Among 11 crystals with the antifluorite structure, the search looks for a density of 1.4 g/cm³, allowing 0.3 g/cm³. Each candidate is calculated separately with PBE in VASP 6.6.1. Candidates, with their mean atomic mass as already known:

| candidate | mean atomic mass (u) |
|---|---|
| Co2Ir | 103.36 |
| Zr2Br | 87.45 |
| In2Se | 102.87 |
| In2O | 81.88 |
| Li2F | 10.96 |
| In2Au | 142.20 |
| In2S | 87.23 |
| Rb2Hg | 123.84 |
| Be2Se | 32.33 |
| Cu2Re | 104.43 |
| Pd2Pt | 135.97 |

Earlier results for crystals with the antifluorite structure show that those with a higher mean atomic mass mostly have a higher density. This guides the choice of candidates. First, In2Se is calculated. Result: 5.1 g/cm³. This is too high, so the next candidate has a lower mean atomic mass: In2O, with 81.88 u. It gives 6.2 g/cm³. In2O moved the value away from the target. The mean atomic mass is therefore not the only factor, and the search continues. Since the value is above the target, the search moves to a lower mean atomic mass. Be2Se, at 32.33 u, yields 3.5 g/cm³. The value is too high. The candidate Li2F has a lower mean atomic mass, 10.96 u, and its result is 1.4 g/cm³. The crystal meets the criterion, so no further candidate is needed. Total: four runs.